In this exercise, the Debye temperature of 9 crystals of space group Imm2 is calculated one at a time with PET-OMat-S in UPET 0.3.1 until one comes within 9 K of 299 K.

Earlier calculations give the volume per atom of each candidate, listed in the table below.

\begin{tabular}{lr}
\hline
candidate & volume per atom (Å³) \\
\hline
ZrHf3N4 & 11.830 \\
Si2Ge3Sn & 24.491 \\
CoIrRuSi6 & 14.281 \\
Zn4CdTe4Se & 29.554 \\
Ta2SeC & 14.650 \\
GaIn2Sb2As & 31.921 \\
GaIn2Sb3 & 34.255 \\
Ga2InAs2P & 24.605 \\
HfVAsP & 16.717 \\
\hline
\end{tabular}

The choice is guided by earlier results for crystals of space group Imm2, where a lower Debye temperature is mostly found together with a larger volume per atom. First, Zn4CdTe4Se is calculated, giving 207 K. With the value below the target, Si2Ge3Sn is chosen for its smaller volume per atom of 24.491 Å³. It yields 344 K. Taking a straight line through the last two points, the target falls at a volume per atom of about 26.154 Å³. Nearest among the rest is Ga2InAs2P at 24.605 Å³, giving 301 K. Since the result lies within the tolerance, the search is over and this crystal is the one sought.